Matching a target formation energy within a set of crystals that contain potassium

The question here is which of 8 crystals that contain potassium has a formation energy of −1.861 eV/atom to within 0.030 eV/atom. We calculate the formation energy candidate by candidate with PBE, using Quantum ESPRESSO 7.5.

The following table collects the volume per atom for each candidate, as obtained in earlier calculations.

```
candidate          volume per atom (Å³)
K2GeBr6 (Fm-3m)                    33.0
RbKLa2Se4 (C2/m)                   33.8
KSbSO2 (P4mm)                      19.7
KAgPbN2 (P-4m2)                    23.3
K3Cr2AgO8 (P-3m1)                  16.7
K3CrAgSeO8 (P3m1)                  17.0
KNaP2O6 (R3)                       11.5
KTi2BiO6 (Amm2)                    12.8
```

In earlier results for crystals that contain potassium, candidates with a larger volume per atom mostly also had a higher formation energy, so we let the volume per atom steer the search.

The search starts with RbKLa2Se4, which gives −1.815 eV/atom.

Since the value is too high, the next candidate should have a smaller volume per atom. We chose K2GeBr6, with 33.0 Å³, and found −1.161 eV/atom.

The rule of thumb fails for K2GeBr6, whose result moved away from the target. The volume per atom is clearly not all that counts, but we keep going. Being above the target, this calls for a candidate with a smaller volume per atom. KAgPbN2, at 23.3 Å³, gives 0.860 eV/atom.

KAgPbN2 does not follow the rule of thumb: its result lies further from the target, so the volume per atom is not the whole story. The search continues. To bring the result down, we pick a crystal with a smaller volume per atom, namely KNaP2O6 (11.5 Å³), and obtain −1.868 eV/atom.

This is close enough to −1.861 eV/atom to satisfy the tolerance, and we take this crystal as the result.